Calculations with PBEsol, performed in VASP, are used to find the biaxial strain in the (10-10) plane that brings the density of AlGa3SbP3 (P3m1) to 4.05 g/cm³ within 0.02 g/cm³. The settings accessible to the calculations are restricted to -3, -1.5, 0, +1.5 and +3 %.

The initial run is performed at 0 % and gives 4.22 g/cm³.
It is known that stretching a crystal usually lowers its density. With the value so far too high, +3 % was therefore calculated next, giving 4.05 g/cm³.
This result meets the target within the tolerance. The search was accordingly concluded, two runs having been made in all.